Here we have 11 sheets that contain oxygen, and we want the one whose electron affinity is 4.3 eV, give or take 0.1 eV. The electron affinity of each candidate gets calculated with r2SCAN in VASP 6.6.1, one after the other. Just so it's clear where the structures come from, they had been relaxed with PBE beforehand, not with the method used for these values. The table below lists the band gap of each candidate, known from earlier calculations.

| candidate | band gap (eV) |
|---|---|
| CaZnH4O4 | 3.55 |
| PbO | 2.95 |
| BrO3 | 1.29 |
| CaHgH4O4 | 2.29 |
| GePbO2 | 2.72 |
| LaBiSeSO | 1.13 |
| BaGeO2 | 2.52 |
| CaCdH4O4 | 3.49 |
| LaBiSe2O | 1.15 |
| SrGeO2 | 2.80 |
| CaMgH4O4 | 4.21 |

We can lean on earlier results here. For sheets that contain oxygen, a larger band gap mostly comes with a smaller electron affinity. We start with CaMgH4O4, whose electron affinity comes out as 0.8 eV. This undershoots. The search turns to BaGeO2, whose band gap is smaller at 2.52 eV. The result is 0.6 eV. That didn't go as expected. With BaGeO2 we landed further from the target, so clearly the band gap isn't all that matters. Since the value is too low, we move to a smaller band gap. The candidate is LaBiSeSO (1.13 eV), which gives 4.3 eV. So the search is over, since this crystal is the one being looked for.